## Finding a target formation energy among crystals of space group P-43n

Among 8 crystals of space group P-43n, which one has a formation energy of -1.8767 eV/atom to within 0.0600 eV/atom? We calculate the formation energy with r2SCAN in VASP 6.6.1, taking one candidate at a time. Before the search begins, the mean atomic mass is known for all candidates. The values are listed below.

```
candidate  mean atomic mass (u)
Ag3AsO4                    57.8
K3SbO4                     37.9
Li3SbO4                    25.8
Au3SbO4                    97.1
Ag3SbO4                    63.7
Ag3NO4                     50.2
Ag3PO4                     52.3
Na3SbO4                    31.8
```

The search is guided by a trend seen in earlier results for crystals of space group P-43n, namely that those with a higher mean atomic mass mostly also have a higher formation energy.

The search opens with K3SbO4, which gives -1.7272 eV/atom. We are above the target, so a crystal with a lower mean atomic mass comes next. For Na3SbO4, with 31.8 u, the value is -1.7329 eV/atom. To bring the value down, the next candidate is Li3SbO4, with a lower mean atomic mass, namely 25.8 u. Its result is -1.8871 eV/atom. This crystal therefore meets the target of -1.8767 eV/atom within the tolerance, and the search ends after three runs.